### Crystals of four elements: screening by mean nearest-neighbour distance

Among 12 crystals of four elements, one is sought whose mean nearest-neighbour distance equals 2.724 Å to within 0.040 Å. Candidates are calculated in turn with r2SCAN+D3(BJ), using VASP 6.6.1.

As a guide, the table below gives the mean atomic mass, which is known for every candidate:

| candidate | structure | mean atomic mass (u) |
|---|---|---|
| AlB5P2N4 | Amm2 | 16.6 |
| YTaSe3S3 | Pm | 75.4 |
| Al2B2P3N | Fmm2 | 22.8 |
| In4Te2SeS | Cm | 103.2 |
| VMo3Se2S6 | Pm | 57.4 |
| Bi5AsTe5Se4 | P3m1 | 138.2 |
| WMo3Se2S6 | Cm | 68.5 |
| ZnGa2SnO6 | P-6m2 | 42.0 |
| ZrSn3Se4S4 | P-3m1 | 74.3 |
| HfWSeS3 | P3m1 | 89.6 |
| AlBPN | P-6m2 | 20.7 |
| Zr2TeSeS2 | Cm | 75.5 |

For crystals of four elements, previous results indicate that the mean nearest-neighbour distance is mostly larger where the mean atomic mass is higher. The choice of the next candidate is based on this trend. The first calculation concerns Bi5AsTe5Se4, and the result is 2.960 Å. A lower mean atomic mass is called for, as the last value was too high. For In4Te2SeS, with a mean atomic mass of 103.2 u, the calculation gives 2.699 Å. This crystal is the one sought, and the search concludes after two runs.